For BeCu2GeTe4 (I-4), the question is which share of Te replaced by Se gives a transverse speed of sound of 2.358 km/s within 0.020 km/s. Each run is a PBEsol calculation in the unnamed plane-wave code. Calculations are available only at 0, 25, 50 and 75 %.

At 75 %, the starting point, the result is 2.416 km/s. Because the first run, at the end of the range, gave too high a value, all remaining candidates lie on one side. The next is 50 %, with a result of 2.314 km/s. Neither 50 % nor 75 %, two neighbouring settings, gives a result within the tolerance, although the target of 2.358 km/s lies between them. Setting 50 % is closer, with 2.314 km/s. The target would be reached at about 61 % on a straight line between the two.